## Search among crystals that contain fluorine for a set band gap

Which of these 10 crystals that contain fluorine has a band gap of 2.047 eV, within 0.200 eV? We calculate the band gap one candidate at a time, using PBE in FLEUR. The input structures had already been relaxed using PBEsol. The search starts from the known mean atomic mass of each crystal, listed here.

| candidate | structure | mean atomic mass (u) |
|---|---|---|
| SrCdSbF | P4/nmm | 85.20 |
| La2CF | R-3m | 77.21 |
| CdHF | half-Heusler | 44.14 |
| BaF2 | fluorite | 58.44 |
| K2AgF3 | P-3m1 | 40.51 |
| AgF | rock salt | 63.43 |
| Na2HF | P4/mmm | 16.50 |
| Ru2NClF2 | Pmmm | 48.27 |
| Mg3CdF8 | C2/m | 28.11 |
| LiZnF3 | cubic perovskite | 25.86 |

The choice follows a trend seen in earlier results. For crystals that contain fluorine, those with a higher mean atomic mass mostly have a smaller band gap. The first run is on LiZnF3. It gives 3.202 eV. Too high. Next is a crystal with a higher mean atomic mass: K2AgF3, at 40.51 u. It gives 2.148 eV. The target was 2.047 eV. This crystal meets it, so the search stops.